**Tuning the minimum direct gap of BaCdBiF (P4/nmm) by strain along [001] under uniaxial stress**

The aim is to find the strain along [001] under uniaxial stress at which BaCdBiF (P4/nmm) has a minimum direct gap of 0.447 eV to within 0.008 eV. Each run is an r2SCAN calculation in the unnamed plane-wave code. No settings other than -2, -1, 0, +1 and +2 % can be run.

The first run, at +1 %, gives 0.527 eV.
With the value too high and only one point so far, the next calculation is placed at 0 %, which yields 0.486 eV.
A linear estimate from the last two points gives about −1.0 %. The closest setting available, −1 %, gives 0.445 eV.
With the result this close to 0.447 eV, within the tolerance, no further runs are needed. The search took three runs.